### The biaxial strain in the (100) plane at which Ge2SbPO (Cm) reaches a desired density

To find where the density of Ge2SbPO (Cm) comes to 4.79 g/cm³, within 0.01 g/cm³, we vary the biaxial strain in the (100) plane and calculate each setting with PBEsol in GPAW. Each candidate setting must come from this list: -2.25, -1.5, -0.75 and 0 %.

We start at -0.75 % and obtain 4.84 g/cm³. The value so far is too high. Since stretching a crystal usually lowers its density, the next run moves to 0 %, which gives 4.79 g/cm³. That is within the tolerance, so the search stops here.